At what strain along [001] under uniaxial stress does the density of BN (zinc blende) reach 3.516 g/cm³, within 0.004 g/cm³? Calculations with HSE06 in the unnamed code answer the question. Runs were possible at a fixed set of values, namely 0, +1.2, +2.4 and +3.6 %.

At 0 %, the first calculation yields 3.544 g/cm³. The result is too high. Basic physics says that stretching a crystal usually lowers its density. This makes +2.4 % the sensible next setting. It returns 3.489 g/cm³.

Following a straight line through the last two points leads to about +1.2 %. The nearest setting on offer is +1.2 %, and it yields 3.517 g/cm³. That counts as a match for 3.516 g/cm³. The search stops after three runs.

The table below lists every run described above, in the order in which it was made.

| strain (%) | density (g/cm³) |
|---|---|
| 0 | 3.544 |
| 2.4 | 3.489 |
| 1.2 | 3.517 |